### Screening crystals that contain sodium for a target band gap

Aim: among 10 crystals that contain sodium, find one with a band gap of 4.812 eV, within 0.200 eV. Candidates are calculated one by one with AM05 in Quantum ESPRESSO 7.5.

The mean atomic mass of each candidate is already known:

```
candidate,mean atomic mass (u)
NaAlO2 (R-3m),20.5
Na3TeF (Pm-3m),43.1
Na2HgSn (F-43m),91.3
Na2TaNbO6 (P4/mmm),41.6
KNaTaNbO6 (Pmmm),43.2
NaF (rock salt),21.0
RbNaF2 (P4/mmm),36.6
NaZnAs (half-Heusler),54.4
CsNaS (P4/nmm),62.7
NaNbO3 (P4mm),32.8
```

For crystals that contain sodium, earlier results suggest that the band gap is mostly smaller where the mean atomic mass is higher, so the choice follows the mean atomic mass.

The first candidate, Na2HgSn, gives 0.000 eV.

Since the result falls short of the target, the next candidate is chosen with a lower mean atomic mass. This is Na2TaNbO6, with a mean atomic mass of 41.6 u, and its calculation yields 1.904 eV.

The result is too low. Next comes NaAlO2, whose mean atomic mass is lower (20.5 u). It gives 4.799 eV.

This crystal is the one the search was looking for.